Which of 13 crystals that contain bromine has a volume per atom of 30.2 Å³, within 0.7 Å³? We calculate the volume per atom for one candidate at a time, with PBEsol in the unnamed plane-wave code.

We already have the mean atomic mass for all of them, as listed below.

```
candidate     structure  mean atomic mass (u)
NaLi5CdBr8         Immm                    54
Cs4ZrHfBr12        R-3m                    98
YCd2BiBr2O4          Pm                    75
Ba5Br8Cl2          P4/n                    93
MgPb2Br6          P-31m                   102
K2Li3TlI3Br3         Cm                    77
Li5BrCl4         I4/mmm                    26
LiBr          rock salt                    43
RbKCuBr4          I-4m2                    73
CdBiBrO2         P2_1/m                    87
Na3BrCl2          P-6m2                    37
Cs2GePbI4Br2     I4/mmm                   121
Cs2AuPBr6        P4/mmm                    97
```

Earlier results show a rule for crystals that contain bromine: if the mean atomic mass is higher, the volume per atom is mostly larger too. The choice follows this rule.

The first candidate is YCd2BiBr2O4, with a volume per atom of 21.0 Å³.

That is too low, so the next crystal should have a higher mean atomic mass: MgPb2Br6, with 102 u. It gives 31.6 Å³.

The last two results give a linear estimate of about 98 u for the mean atomic mass. Of the remaining crystals, Cs4ZrHfBr12, at 98 u, is nearest, and it gives 34.9 Å³.

Against the rule of thumb, Cs4ZrHfBr12 took us away from the target. The mean atomic mass alone does not decide the result, so the search goes on. To come down, we choose K2Li3TlI3Br3, whose mean atomic mass is lower, at 77 u. Its result is 30.0 Å³.

K2Li3TlI3Br3 meets the target with 30.0 Å³, after four runs.